Our aim was to tune the share of N replaced by As until the mean nearest-neighbour distance of LaN (rock salt) came within 0.020 Å of 3.065 Å. All runs were done in VASP 6.6.1 with PBEsol. The runs were limited to 0, 25, 50, 75 and 100 %, so no other settings were available to us.

We started at 75 % and got 2.973 Å.

The result is too low. With only one point the direction is unclear, so we checked 100 % as well: 3.054 Å.

We stopped here, since this result is within the tolerance. In total the search took two runs.